Calculations with PET-OMAD-S+D3(BJ) in UPET are used to locate the pressure at which the lattice parameter a of Li2La2Ti3O10 (I4/mmm) equals 3.8062 Å to within 0.0020 Å. Runs are available only at 0, 4, 8 and 12 GPa.

At 0 GPa, the starting point, the result is 3.8515 Å. Because pressure usually shortens the lattice parameters, a value that is too high calls for a move toward 4 GPa. That run gives 3.8307 Å.

The last two results, joined by a straight line, point to about 8.7 GPa. We run the nearest available setting, 8 GPa, and obtain 3.8205 Å. A linear estimate from the last two runs puts the target near 13.6 GPa. The closest setting available is 12 GPa, and it yields 3.8048 Å. This meets the target of 3.8062 Å within the allowed deviation. No further runs are needed.